## Biaxial strain in the (10-10) plane and the in-plane stress of Cd2AsI (R-3m)

Search log for Cd2AsI (R-3m): which biaxial strain in the (10-10) plane gives an in-plane stress of 1.37 GPa, with a tolerance of 0.10 GPa? Each point is a PBEsol calculation in VASP. Of all possible settings, only -2, -1, +1 and +2 % can be used in a run.

At −1 %, the first calculation returns −0.75 GPa. Current result is too low, and more stretching needs more tensile stress. That points to +1 %, which comes out at 0.69 GPa.

Fitting a straight line to the last pair of runs points to about +1.9 %. At +2 %, the nearest setting on offer, the result is 1.32 GPa. This meets the tolerance. Search finished.